## Looking through point defects in crystals that contain oxygen for a crystal of the right defect formation energy

Among 14 point defects in crystals that contain oxygen, the goal is a defect formation energy of 1.23 eV, within 0.20 eV. Candidates are calculated individually with WC using SIESTA. For each candidate we already have the maximum shift of a host atom from earlier calculations:

| candidate | crystal structure | defect | max. shift of a host atom (Å) |
|---|---|---|---|
| GaCuO2 | P6_3/mmc | Cu vacancy, −1% biaxial strain in the (0001) plane, cell of 31 atoms | 0.1 |
| Mg3Zn2CdO6 | P3m1 | Cd-on-Zn antisite (site 1 of 2), cell of 36 atoms | 0.2 |
| MgZnO2 | P4/mmm | Mg-on-Zn antisite, −0.75% biaxial strain in the (001) plane, cell of 32 atoms | 0.0 |
| Zn2SiO4 | I-42d | Li interstitial, cell of 29 atoms | 0.3 |
| TiSiO4 | F-43m | Si-on-Ti antisite, cell of 24 atoms | 0.1 |
| Hf3GeO8 | P-43m | O vacancy (4-fold site), cell of 23 atoms | 0.3 |
| LaNbO4 | I4_1/a | La vacancy, cell of 23 atoms | 0.4 |
| AlGa2InO6 | Cm | O vacancy (next to 1 Ga and 2 In), cell of 29 atoms | 0.3 |
| MgZn2O3 | C2/m | Zn vacancy (site 2 of 2), cell of 23 atoms | 0.1 |
| SrCaC2O6 | Pmc2_1 | O vacancy (site 1 of 4), cell of 39 atoms | 0.6 |
| SiSn3O8 | Cmmm | O vacancy (next to 3 Sn), cell of 23 atoms | 0.2 |
| LiO | P-62m | Li vacancy (site 1 of 2), cell of 35 atoms | 0.2 |
| InGaZnO4 | R3m | O vacancy (next to 3 In and 1 Zn), cell of 27 atoms | 0.3 |
| Ba2SrP2O8 | R-3m | Sr-on-Ba antisite, cell of 26 atoms | 0.1 |

Earlier results for point defects in crystals that contain oxygen suggest that a larger maximum shift of a host atom usually goes with a higher defect formation energy, and we use that to guide the choice. The first candidate is the O vacancy in SiSn3O8, with a defect formation energy of 3.88 eV. Since the result is too high, I moved to a crystal with a smaller maximum shift of a host atom, namely the Cu vacancy in GaCuO2 (0.1 Å), which gives 1.31 eV. So this is the one, and the search ends after two runs.